### Searching among crystals of four elements for a given bulk modulus

Among 13 crystals of four elements, we seek one with a bulk modulus of 204.33 GPa (within 7.00 GPa). Candidates are calculated singly, with SevenNet-0 in SevenNet 0.13.0, until one meets this.

Earlier calculations give the mean nearest-neighbour distance for every candidate, as set out in the following table.

```
candidate,structure,mean nearest-neighbour distance (Å)
AlRuBi2O6,P4/mmm,2.08
ScAlGa2O6,R-3,1.94
MnCo9PdPt,P3m1,2.51
ZnCd4Te4Se,R3m,2.76
NiPt3Si3Ge,Pm,2.43
SrZrNi2Sb2,R3m,2.67
TiAl2BiO6,R3,1.97
NiAu2Pd3Sn2,Pmm2,2.79
MgCd4Se2S3,Cm,2.71
TiTaPb2O6,Fm-3m,2.19
Rb2Al2SO3,R-3m,2.23
Cd2PbTe2Se,Imm2,2.84
Sc2AlGaN4,Cm,2.12
```

The choice is guided by earlier results for crystals of four elements, in which those with a larger mean nearest-neighbour distance mostly have a lower bulk modulus.

First, NiPt3Si3Ge is calculated, giving 157.78 GPa.

The result is below the target. We therefore move to a smaller mean nearest-neighbour distance and take TiTaPb2O6 (2.19 Å), which gives 175.31 GPa.

That is too low, so the next candidate is a crystal with a smaller mean nearest-neighbour distance: AlRuBi2O6, whose mean nearest-neighbour distance is 2.08 Å. It gives 193.24 GPa.

From the last two results, a straight line suggests a mean nearest-neighbour distance of about 2.01 Å. The remaining candidate closest to this is TiAl2BiO6 (1.97 Å), giving 152.19 GPa.

Contrary to the rule of thumb, TiAl2BiO6 takes us further from the target. Clearly mean nearest-neighbour distance is not the only factor, and we continue. As the result lies below the target, the next choice is ScAlGa2O6, with a smaller mean nearest-neighbour distance of 1.94 Å. It gives 200.73 GPa.

That matches the target, 204.33 GPa, and the search ends here.